The search described here concerns the biaxial strain in the (0001) plane at which the in-plane stress of C (P6_3/mmc) attains -6.341 GPa, allowing a deviation of 1.000 GPa. It relies on calculations with rev-vdW-DF2, run in VASP 6.6.1. For this purpose, computations are limited to the values -1, -0.5, +0.5 and +1 %.

A first calculation is carried out at +1 % and returns 11.899 GPa.
It is known that more stretching needs more tensile stress. As the value at this stage is too high, the search proceeds to +0.5 %, which gives 6.102 GPa.
A straight line fitted to the last two values meets the target at approximately -0.57 %. The run at -0.5 %, the setting closest to this estimate, returns -6.414 GPa.
The result is therefore close enough to the target of -6.341 GPa, and the search ends after three runs.

The complete set of runs is given in the table below, in chronological order.

| strain (%) | in-plane stress (GPa) |
|---|---|
| 1 | 11.899 |
| 0.5 | 6.102 |
| -0.5 | -6.414 |